# Search over biaxial strain in the (10-10) plane for a target volume per atom of Sb (R-3m)

The question addressed is at which biaxial strain in the (10-10) plane the volume per atom of Sb (R-3m) reaches 29.13 Å³, within 0.08 Å³. This is answered by PET-OMAD-S calculations in UPET 0.3.1. Calculations can be carried out only at the following settings: -2, -1, 0, +1 and +2 %.

A first run was made at 0 %, giving 29.77 Å³. The value obtained so far is too high. Since stretching a crystal usually gives it more volume, the next run is made with −1 %, which gives 29.36 Å³. According to a straight line through the last two points, the target lies at about −1.6 %. A run at the nearest setting, −2 %, yielded 28.97 Å³. The target of 29.13 Å³ lies between the results for −2 % and −1 %, which are neighbouring settings, but neither result is within the tolerance. The closest result, 28.97 Å³, is obtained with −2 %. A straight line between the two results reaches the target at about −1.6 %.